The task is to find the biaxial strain in the (111) plane at which TiCoSb (half-Heusler) has a volume per atom of 16.95 Å³, within 0.03 Å³, using revPBE calculations in Quantum ESPRESSO. The search is confined to -3, -2, -1 and 0 %, as these are the only settings at which runs can be made.

A first calculation is made at 0 %. It returns 17.36 Å³.
It is well established that stretching a crystal usually gives it more volume. Given that the current value is too high, −2 % is the natural next choice, and it yields 16.95 Å³.
That meets the target within the tolerance, so no further runs are needed.